## Tuning the volume per atom of RuO2 (rutile) by strain along [110] under uniaxial stress

Goal: find the strain along [110] under uniaxial stress that brings the volume per atom of RuO2 (rutile) to 10.827 Å³, give or take 0.009 Å³. Method: SevenNet-0, code: SevenNet. The setup allows runs at 0, +0.75, +1.5 and +2.25 % and at nothing in between.

Starting point: 0 %, which gives 10.800 Å³. The current result is too low. It helps to recall that stretching a crystal usually gives it more volume. Following that, we moved to +1.5 %, with a result of 10.884 Å³. From the last two runs, a straight line predicts the target at roughly +0.48 %. The nearest setting on offer is +0.75 %. It yields 10.844 Å³. Between the neighbouring settings 0 % and +0.75 % the result passes through 10.827 Å³, but neither run lands within the tolerance. The nearest is +0.75 % with 10.844 Å³. A straight line between the two results puts the crossing at about +0.46 %. No setting is found.